### The formation energy of Mo4Te5S3 (Pm) as a function of the share of Te replaced by Se

For Mo4Te5S3 (Pm), the aim is a formation energy of −0.6476 eV/atom, within 0.0200 eV/atom, and the quantity to be varied is the share of Te replaced by Se. The calculations were carried out at the rev-vdW-DF2 level in VASP 6.6.1. Calculations are, however, available only at 0, 20, 60, 80 and 100 %, so the answer must be drawn from these settings alone.

The first run, at 20 %, gives −0.5689 eV/atom. The value exceeds the target. Since one run alone does not reveal the direction of change, a further calculation is performed at 0 %, yielding −0.5206 eV/atom.

A straight line through the last two runs reaches the target at about 53 %. The nearest available setting is 60 %, which gives −0.6906 eV/atom. The available settings do not permit the target to be met. The results for 20 % and 60 %, which are neighbours, lie on either side of −0.6476 eV/atom, yet each misses it by more than the tolerance. 60 % gives the closest value, −0.6906 eV/atom. A straight line between the two results crosses the target at around 46 %.